# Search over biaxial strain in the (110) plane for a target strain normal to the plane of GaCuSe2 (I-42d)

Task: find the biaxial strain in the (110) plane at which GaCuSe2 (I-42d) has a strain normal to the plane of −1.201 % (tolerance 0.100 %). Calculations are run with SevenNet-0 in SevenNet 0.13.0. Runs are possible only at the following settings: -1.6, -0.8, +0.8 and +1.6 %.

A first run at −0.8 % gives 0.799 %. Result so far: too high. It is known that a crystal that is stretched in a plane usually gets thinner across it. Accordingly, +1.6 % was run next and gave −1.494 %. The results at −0.8 % and +1.6 % bracket the target. +0.8 %, between them, gives −0.758 %. The search ends without a match. +0.8 % and +1.6 % are adjacent settings whose results bracket the target of −1.201 %, yet both fall outside the tolerance. +1.6 % comes closest, at −1.494 %. Linear interpolation between them gives about +1.28 % for the target.

All runs are collected below in the order performed.

| strain (%) | normal strain (%) |
|---|---|
| −0.8 | 0.799 |
| 1.6 | −1.494 |
| 0.8 | −0.758 |